To settle which biaxial strain in the (0001) plane yields a basal-plane Drude plasma energy of 3.551 eV for Ti (hcp), within 0.010 eV, a series of PBE calculations was run in VASP. Runs are available at -2.4, -1.6, -0.8 and 0 % and at no other settings.

The first run, at 0 %, gives 3.780 eV. The search began at the edge of the range, where the result turned out too high. That narrowed the options to settings on one side only, and the following run, with -0.8 %, gives 3.702 eV. On a linear estimate, the target lies at about -2.35 %. The nearest setting that can be used is -2.4 %, and it gives 3.555 eV. This result is close enough to the target of 3.551 eV, and the search stops.

The table below lists every run described above, in the order in which it was carried out.

```
strain (%)  basal-plane Drude plasma energy (eV)
0                                          3.780
-0.8                                       3.702
-2.4                                       3.555
```